The task is to bring the minimum direct gap of Mg2CdO3 (C2/m) to 2.403 eV, within 0.006 eV, by changing the biaxial strain in the (100) plane. Each run is an LDA calculation in SIESTA. Only a fixed set of settings can be used. These are -1.5, -0.75, 0, +0.75 and +1.5 %.

Our first calculation is at 0 %. It yields 2.471 eV. We are above the target. To find the direction, we also run at +0.75 %. This gives 2.439 eV. We draw a straight line through the last two results. It meets the target near +1.59 %. We run at +1.5 %, the closest setting, and get 2.405 eV. It is within the tolerance. So three runs were enough to reach the target.